The study searches 9 crystals that contain nitrogen for one with a formation energy of -0.24 eV/atom, within 0.06 eV/atom. We compute the formation energy for one candidate after another, using PBE in VASP. Each candidate already has a calculated volume per atom, shown in the table.

```
candidate          volume per atom (Å³)
In4Sb3N (P-43m)                    30.2
ZrTi2Mo2N5 (C2/m)                  10.4
VAl3N (Pm-3m)                      13.0
Y4AlN5 (R-3m)                      13.5
Al2SbP2N (I-4m2)                   18.8
Ga4In2AsN5 (Cm)                    14.9
Ta2Mo2CN (I-4m2)                   12.9
Zr2NbN3 (P-3m1)                    11.7
SrZrN2 (R-3m)                      14.7
```

Earlier work on crystals that contain nitrogen shows the formation energy mostly rising together with the volume per atom, so candidates with a larger volume per atom are expected to have a higher formation energy.

ZrTi2Mo2N5 comes first and gives -1.12 eV/atom. The value falls short, so we move to Al2SbP2N, with a larger volume per atom of 18.8 Å³. It returns -0.22 eV/atom. It is the crystal the search is after, so no further candidate is checked.